The task is to find the thickness of a hydrogen-capped film with (100) faces at which Si3Sn (P2/m) has a minimum direct gap of 0.319 eV, within 0.030 eV, using PBEsol in Quantum ESPRESSO. Calculations are available only at 5.7, 11.4, 17.1 and 22.8 Å.

A first run at 22.8 Å yields 0.247 eV. Too low at the end of the range: the first run leaves only one side to search. Running 17.1 Å next gives 0.329 eV. The target is reached at 17.1 Å, where the value is 0.329 eV.